Matching a chosen mean nearest-neighbour distance among crystals that contain aluminium: a worked exercise

Our target is a mean nearest-neighbour distance of 2.664 Å, with a tolerance of 0.030 Å. The candidates are 14 crystals that contain aluminium. We compute their mean nearest-neighbour distances one by one with SCAN in GPAW 26.7.0. We already have the mean atomic mass for each crystal. It is shown in the table.

```
candidate             mean atomic mass (u)
Al2SbP (P-4m2)                          52
AlInSbAs (P3m1)                         85
GaAlAs2 (P3m1)                          62
LuAl2 (cubic Laves)                     76
HfAl3 (Cu3Au type)                      65
AlB3P4 (P-43m)                          23
AlP (zinc blende)                       29
AlGa2BP4 (P-42m)                        38
Al2Ru (antifluorite)                    52
AlAu2Sn (P-6m2)                        135
ScAlN2 (P-4m2)                          25
CaAl2Si2 (P-3m1)                        30
Al3Ag (Pmmm)                            47
ZrAlCu2 (Heusler)                       61
```

For crystals that contain aluminium, earlier results link the mean atomic mass to the mean nearest-neighbour distance. A higher mean atomic mass mostly comes with a larger mean nearest-neighbour distance. The search follows this trend.

The first candidate is ScAlN2. Its mean nearest-neighbour distance comes out as 1.967 Å. We are below the target. We therefore move to a higher mean atomic mass. The candidate LuAl2 has 76 u and gives 2.872 Å. A linear estimate from the last two results suggests a mean atomic mass of about 64 u. Among those left, HfAl3 is nearest, at 65 u. Its result is 2.865 Å. This is too high. So we choose a crystal with a lower mean atomic mass: AlGa2BP4, with 38 u. It gives 2.167 Å. A straight line through the last two results puts the target at a mean atomic mass of about 57 u. Of the remaining crystals, ZrAlCu2 comes nearest, with 61 u. It gives 2.678 Å. The value matches the target within the tolerance. This crystal is the one sought, found after five runs.